## Choice of biaxial strain in the (0001) plane for a target density of K2PtC2 (P-3m1)

We search for the biaxial strain in the (0001) plane that brings the density of K2PtC2 (P-3m1) to 4.30 g/cm³, within 0.02 g/cm³, using PBEsol calculations in VASP 6.6.1. The available settings are limited to -2, -1, 0, +1 and +2 %.

The run at 0 % comes first and gives 4.21 g/cm³.

The result so far is too low. The search continues on the side indicated by the fact that stretching a crystal usually lowers its density, with -1 % giving 4.30 g/cm³.

The result is within tolerance, which ends the search after two runs.